## Screening of crystals that contain cobalt for a chosen mean nearest-neighbour distance

Using SIESTA 5.4.2 with RPBE, mean nearest-neighbour distance is calculated candidate by candidate to find which of 10 crystals that contain cobalt reaches 2.1300 Å within 0.0200 Å.

The mean atomic mass of each candidate is already known and listed below.

```
candidate       structure  mean atomic mass (u)
Ta2Co        antifluorite                140.28
Nb7Co6               R-3m                 77.23
CoNiO2               R-3m                 37.41
ZrCoF6              Fm-3m                 33.02
Co3Ru                Cmmm                 69.47
Co2Pd2Si3Ge            Pm                 60.95
CoAu               P4/mmm                127.95
TiCoSi              P-62m                 44.96
CoAgO2               R-3m                 49.70
FeCo2Ni            P4/mmm                 58.10
```

The choice of candidates relies on a trend from earlier results for crystals that contain cobalt: a higher mean atomic mass mostly goes with a larger mean nearest-neighbour distance.

1. The first candidate, Nb7Co6, gives a mean nearest-neighbour distance of 2.5666 Å.
2. A lower mean atomic mass is needed, and CoNiO2 (37.41 u) is calculated next, returning 2.1205 Å.

The result matches the target of 2.1300 Å, so this crystal is the one sought.